For AlAg (WC type), the biaxial strain in the (0001) plane is changed until the in-plane stress is −3.23 GPa, within 0.30 GPa. All runs are done with LDA in Quantum ESPRESSO 7.5. Only the values -1.6, -0.8, +0.8 and +1.6 % can be sampled in the calculations.

A first run at +0.8 % yields 1.04 GPa.

The value so far is too high. We know that more stretching needs more tensile stress. The next run therefore used −1.6 %. It gave −3.02 GPa.

The result is within the tolerance, so the search stops. In total we made two runs.